## Target volume per atom for YTaO4 (P2/c): search over biaxial strain in the (001) plane

For YTaO4 (P2/c), the biaxial strain in the (001) plane is varied until the volume per atom comes to 12.48 Å³ within 0.02 Å³. Runs use MACE with MACE-MPA-0. The available settings are -2.25, -1.5, -0.75 and 0 %. Runs at other settings are not possible.

The search starts at 0 % with a result of 12.73 Å³. With the value too high, the search moves toward -1.5 % because stretching a crystal usually gives it more volume. That run gives 12.48 Å³. With this result inside the tolerance, the search for 12.48 Å³ is complete.